The aim here is to find the strain along [1-100] under uniaxial stress at which Ti (P6/mmm) has a uniaxial stress of 2.0 GPa, to within 0.4 GPa, using r2SCAN in the unnamed code. The calculations are limited to a fixed set of settings, namely -2.4, -1.2, +1.2 and +2.4 %.

The search begins at -1.2 %, with a result of -2.1 GPa. It is well established that more stretching needs more tensile stress. With the current value too low, the sensible next choice is +2.4 %, and it yields 4.2 GPa. A linear estimate from the last two results puts the target near +1.1 %. We therefore run at +1.2 %, the closest available setting, and obtain 2.1 GPa. The result falls within the tolerance, which completes the search in three runs.